What share of Te replaced by I brings HgTe (zinc blende) to the wanted lattice parameter a

The task is to find the share of Te replaced by I at which HgTe (zinc blende) has a lattice parameter a of 6.58 Å, to within 0.01 Å. The lattice parameter a is calculated with r2SCAN in VASP. Only the settings 0, 6.25, 12.5 and 25 % are available for the runs, so the answer has to be one of these.

A first run is made at 6.25 %, and it gives 6.62 Å. Since the result is too high and one point alone does not give a direction, a second run follows at 25 %. The result is 6.76 Å.

The linear estimate from the last two runs is about 0.9 %. The closest setting we can use is 0 %, and there the result is 6.58 Å. This is within the tolerance of the target, so the search ends here.